### Adjusting biaxial strain in the (100) plane to reach a target mean nearest-neighbour distance in MoB (Cmcm)

For MoB (Cmcm), the question is which biaxial strain in the (100) plane gives a mean nearest-neighbour distance of 2.1011 Å, with a tolerance of 0.0020 Å. The runs use HSE06 in the unnamed plane-wave code. Calculations are available only at 0, +1.2, +2.4 and +3.6 %.

Starting at 0 %, the result is 2.0747 Å.

So far the value is too low. It is known that stretching a crystal usually moves its atoms apart, and this points to +2.4 % as the next setting. The calculation there gives 2.1009 Å.

The target is reached within the tolerance, and the search finishes here.